## Finding the pressure at which Cr2HF (P-4m2) reaches a given net spin moment per atom

In this example, the pressure is sought at which the net spin moment per atom of Cr2HF (P-4m2) reaches 1.349 μB, within 0.010 μB. The question is answered by calculations with PBEsol in CP2K 2026.2. Calculations can be run only at the following settings: 0, 1.5, 3 and 6 GPa.

The first run is made at 0 GPa, and a value of 1.429 μB is obtained. The first run was made at an end of the range, and the value obtained was too high. Only the settings on one side therefore remain, so 3 GPa is tried next. It gives 1.342 μB. The required accuracy has been reached, and the search is finished with two runs. For exactly 1.349 μB, a setting of about 2.76 GPa would be needed, if the runs are interpolated.